**Setting the volume per atom of NiAg2Sn (Pmm2) by variation of biaxial strain in the (001) plane**

The question is at which biaxial strain in the (001) plane the volume per atom of NiAg2Sn (Pmm2) reaches 16.17 Å³, within 0.03 Å³. Calculations with PBEsol in VASP are used to answer it. No settings other than 0, +1.5, +3 and +4.5 % could be computed in this series.

At +3 %, the result was 16.48 Å³. Since the value so far is too high and stretching a crystal usually gives it more volume, the search continued with 0 %. This run gave 16.17 Å³. The result agrees with the target of 16.17 Å³ within the tolerance, so no further runs are needed. The search took two runs.